We search for the share of Se replaced by Te that gives Sb8Se5S7 (Pm) a band gap of 0.92 eV within 0.03 eV. The band gap is calculated with HSE06@PBE in GPAW. Structure relaxation had been done separately with PBE+D3(BJ). Only the settings 0, 20, 60, 80 and 100 % are available for calculation.

At 80 %, the first run yields 0.80 eV. The value lies too low. To find which way to go, the next run is at 20 %, and it gives 1.19 eV. A linear estimate gives about 62 %. The nearest setting that can be used is 60 %. It gives 0.92 eV. This is within the tolerance. The search is complete.

The table below summarizes the runs described above in their original sequence.

| share replaced (%) | band gap (eV) |
|---|---|
| 80 | 0.80 |
| 20 | 1.19 |
| 60 | 0.92 |